Calculations with PBE in GPAW are used to find the pressure at which the product of resistivity and mean free path of TaC (rock salt) comes to 6.997 ×10⁻¹⁶ Ω m², within 0.007 ×10⁻¹⁶ Ω m². The runs are limited to 0, 2.5, 5, 7.5 and 10 GPa, and no other settings can be calculated.

A first run was made at 0 GPa, giving 7.066 ×10⁻¹⁶ Ω m².
As the value from the first run, made at the edge of the available settings, was too high, only settings on one side are left to be considered. The run with 2.5 GPa gives 7.030 ×10⁻¹⁶ Ω m².
According to a straight line through the last two points, the target lies at about 4.8 GPa. A run at the nearest setting, 5 GPa, yielded 6.996 ×10⁻¹⁶ Ω m².
This agrees with the target of 6.997 ×10⁻¹⁶ Ω m² within the tolerance. The search is therefore completed, after three runs.